# Finding a density match among crystals of space group P4/mmm that contain oxygen

Goal: among 10 crystals of space group P4/mmm that contain oxygen, find one with a density of 5.5 g/cm³, within 0.1 g/cm³. Density is calculated one candidate at a time with PBE in VASP. Candidates with their known mean atomic mass:

```json
[
  {"candidate": "NbPb2BiO6", "mean atomic mass (u)": 81.2},
  {"candidate": "La3MnAl2O9", "mean atomic mass (u)": 44.6},
  {"candidate": "KLaRu2O6", "mean atomic mass (u)": 47.6},
  {"candidate": "Re3MoO12", "mean atomic mass (u)": 52.9},
  {"candidate": "Na2TaNbO6", "mean atomic mass (u)": 41.6},
  {"candidate": "TiZnBi2O6", "mean atomic mass (u)": 62.7},
  {"candidate": "La2TiBiO6", "mean atomic mass (u)": 63.1},
  {"candidate": "La2VNiO6", "mean atomic mass (u)": 48.3},
  {"candidate": "LiScNb2O6", "mean atomic mass (u)": 33.4},
  {"candidate": "Ca2InAuO4", "mean atomic mass (u)": 57.0}
]
```

Among crystals of space group P4/mmm that contain oxygen, earlier results link a higher mean atomic mass to a higher density in most cases. The search uses this to pick the next candidate.

1. The first crystal calculated is Re3MoO12, with a density of 6.4 g/cm³.
2. Result too high. Next candidate Na2TaNbO6, mean atomic mass 41.6 u, lower than before. Result 5.5 g/cm³.

This crystal is the one the search was looking for.